This workflow searches 9 crystals of three elements for an effective electron mass of 0.319 mₑ, accepting results within 0.008 mₑ. Each candidate is calculated in turn with r2SCAN in GPAW. These calculations start from structures that had already been relaxed with PBEsol.

The candidates and their minimum direct gap, as found in earlier calculations, are as follows.

| candidate | minimum direct gap (eV) |
|---|---|
| CsYTe2 (R-3m) | 2.35 |
| AlGaO3 (Pmn2_1) | 3.21 |
| ZnSiN2 (R-3m) | 3.43 |
| AlInP2 (R3m) | 2.14 |
| Si3CO8 (C2) | 6.70 |
| AlGaSe3 (Pmn2_1) | 1.05 |
| Rb4HgP2 (R-3m) | 1.28 |
| CdPbTe2 (P3m1) | 1.70 |
| YPS4 (I-4) | 2.51 |

Earlier results for crystals of three elements show that those with a larger minimum direct gap mostly have a larger effective electron mass, and this guides the choice of the next candidate. For the first candidate, AlInP2, the result is 0.335 mₑ. Since the value is too high, CdPbTe2 is tried next because of its smaller minimum direct gap of 1.70 eV. Its result is 0.319 mₑ. With this result inside the tolerance, the crystal sought has been found.